Search for the biaxial strain in the (111) plane that gives NbRh3 (Cu3Au type) a target minimum optical phonon frequency

At which biaxial strain in the (111) plane does NbRh3 (Cu3Au type) have a minimum optical phonon frequency of 147.53 cm⁻¹? A deviation of up to 0.40 cm⁻¹ is accepted. The search uses HSE06 calculations run in the unnamed code. The set of accessible settings is limited to -3, -2, -1 and 0 %.

At -3 %, the first run gives 140.47 cm⁻¹. The first run used a setting at one end of the range. Its result was too low. Only settings on one side now remain. The next run uses -1 %. It gives 147.33 cm⁻¹. This matches the target of 147.53 cm⁻¹ closely enough. The search ends.